The aim is to find the biaxial strain in the (100) plane at which CaHfO3 (Pnma) has a density of 7.137 g/cm³, to within 0.007 g/cm³. Calculations use LDA in VASP 6.6.1. The setting can take the values 0, +0.5, +1 and +1.5 %, and runs at intermediate settings are not possible.

We start at +1 % and obtain 7.185 g/cm³.

Setting +1.5 % is tried next and gives 7.140 g/cm³. The choice follows from the last result being too high, since stretching a crystal usually lowers its density. This is within the tolerance, so the search stops here.